The task is to identify which of 11 crystals with the Heusler structure has an effective hole mass within 0.01 mₑ of 0.30 mₑ, calculating the effective hole mass with r2SCAN in GPAW 26.7.0 for one candidate at a time.

Earlier calculations already provide the band gap for each candidate. These values are:

```json
[
  {"candidate": "NaLi2P", "band gap (eV)": 1.94},
  {"candidate": "CsNa2P", "band gap (eV)": 1.36},
  {"candidate": "CsNa2Sb", "band gap (eV)": 1.14},
  {"candidate": "KLi2Sb", "band gap (eV)": 1.87},
  {"candidate": "NaLi2Bi", "band gap (eV)": 0.86},
  {"candidate": "CsNa2Bi", "band gap (eV)": 0.65},
  {"candidate": "Ba2AgSb", "band gap (eV)": 0.44},
  {"candidate": "CsNa2As", "band gap (eV)": 1.19},
  {"candidate": "Ca2AuN", "band gap (eV)": 0.47},
  {"candidate": "NaLi2Sb", "band gap (eV)": 1.20},
  {"candidate": "NaLi2As", "band gap (eV)": 1.65}
]
```

The search draws on a trend seen earlier for crystals with the Heusler structure: a larger band gap mostly comes with a larger effective hole mass.

Candidate 1, NaLi2As, yields 0.32 mₑ. The result exceeds the target. Moving to a smaller band gap, we take CsNa2P (1.36 eV), which gives 0.37 mₑ. For CsNa2P, the rule of thumb fails: the result moved away from the target. The band gap alone does not settle the matter, so the search goes on. Since the value is above the target, the next candidate has a smaller band gap: CsNa2Bi at 0.65 eV, giving 0.18 mₑ. Joining the last two results by a straight line gives a band gap of roughly 1.10 eV. Among those left, CsNa2Sb is nearest at 1.14 eV. It yields 0.29 mₑ. The search therefore ends: this is the crystal sought.